At which share of Na replaced by Li does the lattice parameter a of Na2CO3 (P6_3/mmc) reach 5.19 Å, within 0.01 Å? Calculations with HSE06 in the unnamed plane-wave code are used to answer this question. Calculations are available only at the following settings: 0, 25, 50, 75 and 100 %.

At 75 %, the starting point, the calculation returns 4.96 Å.

Because the value is below the target and its trend is not yet known, the next run is placed at 100 %. It gives 4.88 Å.

A straight line through the previous two results meets the target at approximately 3 %. Running at the nearest available setting, 0 %, gives 5.22 Å.

As the target lies between the outcomes at 0 % and 75 %, the following calculation is placed at 50 %, and it returns 5.06 Å.

The results at 0 % and 50 % bracket the target. A run at 25 %, which lies between them, yields 5.15 Å.

No setting met the target. The results at 0 % and 25 %, which are neighbouring settings, bracket 5.19 Å, yet neither lies within the tolerance. The closer of the two is 0 %, at 5.22 Å, and a straight-line interpolation between them reaches the target near 11 %.

The table below lists every run described above, in the order in which the runs were carried out.

```
share replaced (%)  a (Å)
75                   4.96
100                  4.88
0                    5.22
50                   5.06
25                   5.15
```